The question is at which strain along [0001] under uniaxial stress the mean nearest-neighbour distance of Si4Ge (R3m) reaches 2.373 Å, within 0.001 Å, and Tersoff calculations in LAMMPS 22 Jul 2025 are used to find it. Runs are only possible at 0, +1, +2 and +3 %, so the answer has to come from one of those settings.

The first run, at 0 %, gives 2.361 Å. At this point the result is too low. We know that stretching a crystal usually moves its atoms apart, so the search moves to +2 %, and that run gives 2.373 Å. This is close enough to the target of 2.373 Å, and the search ends after two runs.